Using PBE in CP2K, we calculate the lattice parameter a of 14 crystals of space group P2_13 one at a time until one comes to 5.741 Å, within 0.090 Å. For each candidate the mean atomic mass is known in advance, as shown in the following table.

\begin{tabular}{lr}
\hline
candidate & mean atomic mass (u) \\
\hline
BaPtAs & 136 \\
NiSi & 43 \\
AlPt & 111 \\
SnSO & 56 \\
BaPtP & 121 \\
PtSnS & 115 \\
BaPtSi & 120 \\
AlNi & 43 \\
PtSi & 112 \\
CoSi & 44 \\
MgPt & 110 \\
PdSi & 67 \\
CoGe & 66 \\
HfSO & 76 \\
\hline
\end{tabular}

Among crystals of space group P2_13, a higher mean atomic mass has mostly gone together with a larger lattice parameter a in earlier results, and we use this to choose.

We calculate BaPtP first and obtain 6.636 Å.

The value exceeds the target, so we turn to a crystal with a lower mean atomic mass. For HfSO, at 76 u, the result is 5.680 Å.

So this crystal is the answer, matching 5.741 Å closely enough.